Adjusting the pressure to bring Zr4HfO10 (R-3m) to a target lattice parameter a

At what pressure does the lattice parameter a of Zr4HfO10 (R-3m) reach 3.5888 Å, within 0.0040 Å? To be settled by MACE-MPA-0 calculations in MACE. We are restricted to 0, 5, 10, 15 and 20 GPa. Any other setting cannot be run.

At 20 GPa the result is 3.5507 Å. 10 GPa next, because the value is too low and pressure usually shortens the lattice parameters. Result: 3.5896 Å. Inside the tolerance, so search finished. Total: two runs.